# Identifying, among crystals of four elements, a crystal with the required Young's modulus

The question is which of 11 crystals of four elements has a Young's modulus of 376 GPa, to within 9 GPa. The Young's modulus is calculated for one candidate at a time with SevenNet at the SevenNet-l3i5 level. The volume per atom of every candidate is already known from previous calculations. The values are as follows.

```
candidate,structure,volume per atom (Å³)
Mg2Zn5SeS6,R3m,21.499
SrCaSn2Se6,Fm-3m,29.414
Mg2Zn3CdO6,Cm,13.052
Ba2HfPbO6,Fm-3m,15.615
Ti2NbCN2,I4mm,10.278
Sr3LiTaO6,R-3c,14.533
LuYSi2O7,C2,13.040
CdHgTeS,P3m1,31.471
ZrHfTaN3,P3m1,11.546
Ti3Ta3Al2C4,P3m1,13.143
BaHfAl2O6,P4/mmm,10.626
```

Earlier results for crystals of four elements show that those with a larger volume per atom mostly have a lower Young's modulus, and this guides the choice of candidate. First in line is Mg2Zn5SeS6, with a calculated Young's modulus of 65 GPa. The next candidate, Ti2NbCN2, has a smaller volume per atom, namely 10.278 Å³, since the last result was too low. Its value is 377 GPa. The result agrees with the target of 376 GPa to within the tolerance, so this crystal is the one required.